**Maximum atomic spin moment across films with (001) faces that contain tellurium: finding a match to the target**

Among 8 films with (001) faces that contain tellurium, I looked for one with a maximum atomic spin moment of 3.646 μB (within 0.090 μB), calculating the candidates one after another with PBEsol in VASP. The candidates and their densities of states near the Fermi level, as obtained in earlier calculations, are as follows:

\begin{tabular}{lrrr}
\hline
candidate & crystal structure & film & DOS within 0.2 eV of the Fermi level (states/eV per atom) \\
\hline
Ce2PTe(001) & – & 12 Å, P at the surface & 3.632 \\
CrGeTe2(001) & Pnnm & 8.1 Å & 0.278 \\
MnTe2(001) & Pa-3 & 12.6 Å & 0.890 \\
FeTe2(001) & Pnnm & 9.6 Å & 0.607 \\
Ce2TeS(001) & – & 12 Å, S at the surface & 3.865 \\
NiSnTe2(001) & – & 13 Å, Ni at the surface & 0.810 \\
CeTe(001) & rock salt & 12.5 Å & 3.833 \\
Ce2TeN(001) & – & 12 Å, N at the surface & 3.403 \\
\hline
\end{tabular}

Since earlier results for films with (001) faces that contain tellurium show that a higher density of states near the Fermi level mostly comes with a smaller maximum atomic spin moment, that relation is used to decide which candidate to try. NiSnTe2(001) was calculated first and gives a maximum atomic spin moment of 0.462 μB. Being too low, this calls for a candidate with a density of states near the Fermi level that is lower. CrGeTe2(001), at 0.278 states/eV per atom, gives 3.660 μB. This is the one we were after, which ends the search after two runs.